This entry records a search for the biaxial strain in the (001) plane at which Al6CoRhRu4 (P4mm) has a volume per atom of 13.60 Å³, to within 0.02 Å³. All runs use PBE in SIESTA. Calculations could be carried out only at the following settings: 0, +0.75, +1.5 and +2.25 %.

At 0 %, the result was 13.34 Å³.

The present result is too low, and because stretching a crystal usually gives it more volume, the appropriate side of the range is clear. The next run, at +1.5 %, returned 13.59 Å³.

The target is thus met within the tolerance, and the search concludes.